### Search over biaxial strain in the (001) plane for a set in-plane stress of Ni2TeCS2 (P2_1)

The task is to find the biaxial strain in the (001) plane for which the in-plane stress of Ni2TeCS2 (P2_1) equals 0.72 GPa, allowing 0.10 GPa. Runs are done with PBE in VASP. We are restricted to -1, -0.5, +0.5 and +1 %. Any other setting cannot be run.

At -0.5 % the result is -0.73 GPa. The result is too low, and more stretching needs more tensile stress. Moved to +0.5 % accordingly, which gives 0.69 GPa. This is close enough to 0.72 GPa, so the search ends here, after two runs.